For Ta3N5 (Imm2), the question is which biaxial strain in the (001) plane yields an in-plane stress of -16.408 GPa, within 2.000 GPa. The answer is sought through PET-OMAD-S+D3(BJ) calculations performed with UPET 0.3.1. The runs were restricted to -3, -1.5, +1.5 and +3 %, and no other settings can be evaluated.

A first calculation is made at +1.5 %, with the result 7.588 GPa. At this stage the result is too high. It is known that more stretching needs more tensile stress. The search therefore moves to -1.5 %, where the value is -8.314 GPa. From the last two runs, a linear estimate puts the target at approximately -3.0 %. The nearest setting that can be used is -3 %, which gives -17.617 GPa. This meets the target within the tolerance. The search concludes after three runs.

All runs are summarised in the following table in chronological order.

```json
[
  {"strain (%)": 1.5, "in-plane stress (GPa)": 7.588},
  {"strain (%)": -1.5, "in-plane stress (GPa)": -8.314},
  {"strain (%)": -3, "in-plane stress (GPa)": -17.617}
]
```